### A prescribed mean nearest-neighbour distance for K4HgCS (R3m) and the biaxial strain in the (0001) plane required to reach it

The aim is to find the biaxial strain in the (0001) plane that brings the mean nearest-neighbour distance of K4HgCS (R3m) to 2.740 Å, within 0.002 Å. This is done by a sequence of calculations with PBE in SIESTA 5.4.2. The settings open to calculation are restricted to -2, -1, 0, +1 and +2 %.

A value of 2.725 Å results from the first run, at 0 %. The value obtained so far is too low. Since stretching a crystal usually moves its atoms apart, the next run is made at +2 %, which gives 2.739 Å. The tolerance is thereby met, and no further runs are needed.